At which share of N replaced by C does the density of states near the Fermi level of ZrHfN2 (P4/mmm) come to 0.15 states/eV per atom, within 0.01 states/eV per atom? This was determined from PBEsol calculations in VASP 6.6.1. Apart from 0, 25, 50, 75 and 100 %, no settings are accessible to the runs.

At 0 %, a value of 0.31 states/eV per atom is obtained. A result that is too high at the edge of the range leaves only one direction open. Accordingly, 50 % was chosen next, giving 0.23 states/eV per atom.

The last step went the right way but not far enough, so 100 % is tried next. It gives 0.15 states/eV per atom. The result is close enough to the target of 0.15 states/eV per atom, and three runs were needed in total.